Finding the volume per atom that gives Sc (Pm-3m) a chosen pressure

For Sc (Pm-3m), what volume per atom gives a pressure of -1.2 GPa within 0.4 GPa? Calculations with BLYP, done in VASP, will tell us. The calculations can only be run at the following settings: 23.73, 24.808, 25.887, 26.965, 28.044, 29.123 and 30.201 Å³.

To start, we try 26.965 Å³, which gives 0.0 GPa. The result so far is too high. Since a smaller volume means a higher pressure, the next setting should lie on the side that corrects this, so we ran 30.201 Å³, which gave -3.1 GPa. A linear estimate from the last two runs puts the target at roughly 28.2 Å³. The nearest setting available is 28.044 Å³, and the run there yields -1.2 GPa. The value is within the tolerance, which completes the search after three runs.